Determination of the strain along [0001] under uniaxial stress at which ZnCd3Te2Se2 (P3m1) attains a specified density

The strain along [0001] under uniaxial stress at which the density of ZnCd3Te2Se2 (P3m1) reaches 5.483 g/cm³, within 0.004 g/cm³, is sought. It is determined by calculations with PBE in VASP. The available settings are restricted to -4.5, -3, -1.5 and 0 %.

Starting at 0 %, the calculation yields 5.397 g/cm³. So far the value is too low. It is known that stretching a crystal usually lowers its density, and the search is therefore moved to −1.5 %, where 5.427 g/cm³ results. On a straight line through the last two results the target lies near −4.3 %. This is approximated by −4.5 %, which gives 5.484 g/cm³. The target of 5.483 g/cm³ is thus reached at −4.5 %, with 5.484 g/cm³.